Search for a prescribed band gap among crystals that contain germanium

Among 10 crystals that contain germanium, we seek one with a band gap of 1.782 eV ± 0.100 eV, computing candidates in turn with SCAN using VASP. Geometries come from an earlier relaxation with PBE. For guidance, the mean atomic mass of each candidate is listed:

<table>
<tr><th>candidate</th><th>mean atomic mass (u)</th></tr>
<tr><td>Ge2Sn (P-3m1)</td><td>87.99</td></tr>
<tr><td>HfTiSiGe (Pmm2)</td><td>81.77</td></tr>
<tr><td>Ti4Si3Ge (P2/m)</td><td>43.54</td></tr>
<tr><td>Ge4TeSe3 (R3m)</td><td>81.88</td></tr>
<tr><td>In2SiGeO7 (Cm)</td><td>40.21</td></tr>
<tr><td>GeO2 (P4_2/mnm)</td><td>34.88</td></tr>
<tr><td>NiPtSiGe (Pm)</td><td>88.62</td></tr>
<tr><td>Si3Ge7 (R3m)</td><td>59.27</td></tr>
<tr><td>Mo4Ge3Sn (R3m)</td><td>90.05</td></tr>
<tr><td>ZrSi3Ge2N8 (Pm)</td><td>30.91</td></tr>
</table>

The choice is guided by earlier results for crystals that contain germanium: those with a higher mean atomic mass mostly have a smaller band gap.

ZrSi3Ge2N8 is tried first, with a band gap of 2.716 eV.

The value is too high. Ti4Si3Ge, with a higher mean atomic mass (43.54 u), gives 0.000 eV.

Joining the last two results by a straight line gives a mean atomic mass of about 35.25 u for the target. GeO2, with 34.88 u, is nearest and gives 1.717 eV.

This crystal fulfils the requirement, and the search is complete after three runs.